This entry documents a search among 9 crystals of space group I4/mmm for an elastic constant C11 of 34.13 GPa (tolerance 7.00 GPa), evaluating candidates individually with PBE in the unnamed plane-wave code. The table below lists, for each candidate, the volume per atom obtained in earlier calculations.

```
candidate    volume per atom (Å³)
Y2Ga5In                      20.6
YScPb                        27.5
ZrAl3                        17.5
YScSi                        22.9
Sr4Hf3O10                    14.8
Cs4RbCa2As3                  39.9
YScGe                        23.4
YScSn                        26.7
Na4LiBr5                     26.3
```

In earlier results for crystals of space group I4/mmm, the elastic constant C11 was mostly lower when the volume per atom was larger. This tendency is used to select among the candidates.

1. YScGe is taken first. Its elastic constant C11 comes out as 117.66 GPa.
2. The value is above the target. Next comes a crystal with a larger volume per atom: YScPb, at 27.5 Å³. Its result is 91.59 GPa.
3. As the result exceeds the target, the next candidate should have a larger volume per atom. Cs4RbCa2As3, with 39.9 Å³, yields 31.67 GPa.

The search therefore ends with this crystal, having required three runs in total.